### Finding the strain along [1-100] under uniaxial stress that gives Si4Ge (R-3m) a target transverse strain

I searched for the strain along [1-100] under uniaxial stress that gives Si4Ge (R-3m) a transverse strain of 0.302 %, accepting a deviation of 0.030 %. All runs used optB88-vdW with CP2K. Calculations can only be run at the following settings: -1.5, -0.75, +0.75 and +1.5 %.

At +0.75 %, the calculation gives -0.122 %.

At this point the result is too low. It is known that a crystal that is stretched in one direction usually shrinks across it, so the search moves to -1.5 %. This gives 0.293 %. This lies within the tolerance, so the search ends here.